### Search among crystals of space group P31m for a set shear modulus

The aim is to find which of 13 crystals of space group P31m has a shear modulus of 74.1 GPa, to within 3.0 GPa. The shear modulus is calculated for one candidate at a time with SevenNet-0 in SevenNet 0.13.0. For reference, the table below lists the volume per atom of every candidate from previous calculations.

| candidate | volume per atom (Å³) |
|---|---|
| TaNb5C3N3 | 11.229 |
| Cd6Te3SeS2 | 31.746 |
| Ta4CN | 13.844 |
| Al3Ga2BAs6 | 21.786 |
| PtPb2 | 27.332 |
| Hg6Te3SeS2 | 32.632 |
| GaIn5As2N4 | 19.013 |
| Al5GaAs3P3 | 22.203 |
| HfWN | 13.777 |
| LuY2Bi3O9 | 14.634 |
| WMoSiC | 12.880 |
| W5MoSi3C3 | 12.822 |
| Hf2TiSi3C6 | 12.443 |

Candidates are picked using a trend seen in earlier results for crystals of space group P31m, where a larger volume per atom mostly goes with a lower shear modulus.

GaIn5As2N4 is tried first and gives 23.6 GPa.

This is too low, so a crystal with a smaller volume per atom is tried next: TaNb5C3N3, whose volume per atom is 11.229 Å³. It gives 97.4 GPa.

Drawing a straight line through the two latest results gives a volume per atom of about 13.687 Å³. HfWN, with 13.777 Å³, is the nearest of those remaining and gives 70.8 GPa.

The result falls short of the target, so a crystal with a smaller volume per atom is needed. W5MoSi3C3, with 12.822 Å³, gives 74.0 GPa.

The search ends with W5MoSi3C3, whose value of 74.0 GPa meets the target of 74.1 GPa. In total, four runs were made.